In this section I look among 11 films with (11-20) faces for one whose ionisation energy is 5.19 eV, to within 0.06 eV. Each candidate was calculated in turn with PBEsol+D3(BJ), using VASP 6.6.1. I did not relax the structures with the method used for the properties but beforehand, with PBE. From earlier calculations, the band gap of each candidate is already known. I list these values in the following table.

| candidate | crystal structure | film | band gap (eV) |
|---|---|---|---|
| K2Ge2CS(11-20) | P3m1 | 7.0 Å | 0.33 |
| Cd2SeS(11-20) | P3m1 | 8.6 Å | 1.64 |
| Al2CS(11-20) | R3m | 6.9 Å | 1.07 |
| AlInAs2(11-20) | R3m | 4.2 Å | 1.72 |
| CdSnP2(11-20) | R3m | 8.5 Å | 0.54 |
| CdZnS2(11-20) | R3m | 8.0 Å | 1.89 |
| Ca2TeSe(11-20) | R-3m | 8.7 Å | 1.81 |
| ZnCdO2(11-20) | P3m1 | 5.2 Å | 1.11 |
| Ga5As2P3(11-20) | R3m | 7.9 Å | 1.12 |
| Ga2BiAs(11-20) | P3m1 | 6.5 Å | 0.25 |
| Al2InN3(11-20) | P3m1 | 9.8 Å | 1.11 |

Earlier results for films with (11-20) faces show that those with a larger band gap mostly have a higher ionisation energy. I use this to guide the choice of the next candidate.

1. For ZnCdO2(11-20), the first candidate, I obtain 5.86 eV.
2. The result is above the target. Moving to a smaller band gap, I took CdSnP2(11-20), at 0.54 eV, which gives 5.15 eV.

That matches the target of 5.19 eV, and the search among the crystals is complete.